At what strain along [100] under uniaxial stress is the density of Ti2RuMo2 (I4/mmm) 8.288 g/cm³, to within 0.010 g/cm³? We find out with MACE-MPA-0 calculations in MACE 0.3.16. Runs are possible only at -2.4, -1.2, 0, +1.2 and +2.4 %.

The first try uses 0 % and yields 8.336 g/cm³. With the value too high, the search turns to +2.4 %, because stretching a crystal usually lowers its density. The run gives 8.232 g/cm³. A straight line through the last two results puts the target at roughly +1.1 %. At +1.2 %, the nearest setting available, the value is 8.284 g/cm³. This meets the target of 8.288 g/cm³ within the tolerance, and the search stops.

Here are the runs, listed in the order in which they were carried out.

| strain (%) | density (g/cm³) |
|---|---|
| 0 | 8.336 |
| 2.4 | 8.232 |
| 1.2 | 8.284 |